# Screening of crystals that contain tungsten for a target mean nearest-neighbour distance

A mean nearest-neighbour distance of 2.70 Å, within 0.03 Å, is sought among 15 crystals that contain tungsten. For this purpose, the candidates are calculated individually with UPET at the PET-MAD-S 1.6 level. The table below summarizes the mean atomic mass of each candidate, which does not need to be calculated.

| candidate | structure | mean atomic mass (u) |
|---|---|---|
| V3WC4 | Pm-3m | 48.1 |
| TaW3C2N2 | Cm | 98.1 |
| WMoSi4 | P4/nmm | 65.4 |
| Al5RhW2 | P4/mmm | 75.7 |
| ZrWMo4N6 | P3m1 | 61.9 |
| WPb2 | P6_222 | 199.4 |
| TiWN | P3m1 | 81.9 |
| TaWMoN3 | R3 | 83.8 |
| W2Mo | I4/mmm | 154.5 |
| WSiGe | I4mm | 94.9 |
| Ti2VWSi8 | C222 | 46.3 |
| TaWMo2As6 | Cm | 100.6 |
| Ti2W3N5 | P-6m2 | 71.7 |
| WGe4SnO8 | P2/m | 51.5 |
| WO3 | Pbca | 58.0 |

Among crystals that contain tungsten, earlier results indicate that the mean nearest-neighbour distance is mostly larger where the mean atomic mass is higher. This trend was used in selecting candidates.

The search is started with Ti2VWSi8, which gives 2.50 Å. This result is too low, so a crystal with a higher mean atomic mass is taken next: Al5RhW2, with a mean atomic mass of 75.7 u. It gives 2.69 Å. This crystal is thus the one sought, and no further candidates were calculated. In total, two runs were made.